The question is which of 10 crystals that contain arsenic comes within 0.1 eV of a minimum direct gap of 2.2 eV. Calculations with WC in GPAW check one candidate at a time. All structures were relaxed with r2SCAN before these calculations.

For every candidate, the mean atomic mass is known in advance:

```
candidate         mean atomic mass (u)
BAs (wurtzite)                   42.87
SrZn2As2 (P-3m1)                 73.64
Ga5As2P3 (C2)                    59.14
YAsO4 (I4_1/a)                   37.97
B3AsP2 (P3m1)                    28.22
Ba3AsPO8 (R3m)                   49.68
Al3InSb3As (Cm)                  79.50
Rb3Ag3As2 (R-3m)                 91.23
Ga2InAs2P (Imm2)                 72.51
AlIn2As3 (Pm)                    80.23
```

For crystals that contain arsenic, earlier results link a higher mean atomic mass to a smaller minimum direct gap in most cases. The search uses this to pick candidates. The search begins with Ga5As2P3, whose minimum direct gap is 1.2 eV. Since the value is too low, we choose BAs, whose mean atomic mass is lower at 42.87 u. Its result is 2.2 eV. The result matches the target of 2.2 eV within the tolerance. This is the crystal the search looks for.